**Finding the right biaxial strain in the (0001) plane for a target band gap in ZrSiC2 (P3m1)**

Using LDA in CP2K, I looked for the biaxial strain in the (0001) plane at which the band gap of ZrSiC2 (P3m1) equals 0.710 eV to within 0.020 eV. Only the following settings could be computed: -2, -1, 0, +1 and +2 %.

At 0 %, the result is 0.632 eV.

Too low, but a single run does not show which way the value moves. A second run at +1 % gives 0.715 eV.

This falls within the tolerance, and I stopped there.

Interpolated between the runs, the point of exactly 0.710 eV comes at about +0.94 %.